This search goes through 11 crystals that contain silicon to find a minimum direct gap of 5.67 eV, within 0.20 eV. One candidate is calculated at a time, using PBEsol in VASP 6.6.1. For each candidate, the mean nearest-neighbour distance is already known from previous calculations. The table lists these values.

```
candidate          mean nearest-neighbour distance (Å)
Si2SnC3 (Cmc2_1)                                 1.933
HfSiO4 (C2/c)                                    1.725
SiO2 (Cc)                                        1.616
CdMoSiO6 (P312)                                  1.863
LaSiO (R-3m)                                     2.393
Si3Ge4 (R3m)                                     2.395
Si2GeSnO8 (Imm2)                                 1.807
MgZnSi2As4 (I-4)                                 2.404
Zn3SiGe2N6 (C2/m)                                2.009
Sc2Si2O7 (P2_1/m)                                1.699
ZrSi3O8 (Pm)                                     1.693
```

Previous results for crystals that contain silicon suggest a link: a larger mean nearest-neighbour distance mostly comes with a smaller minimum direct gap. The choice of candidates follows this.

Si3Ge4 is calculated first. The result is 0.67 eV.

The result is below the target. A crystal with a smaller mean nearest-neighbour distance is next, SiO2 at 1.616 Å, and it gives 5.60 eV.

This crystal meets the target, which ends the search after two runs.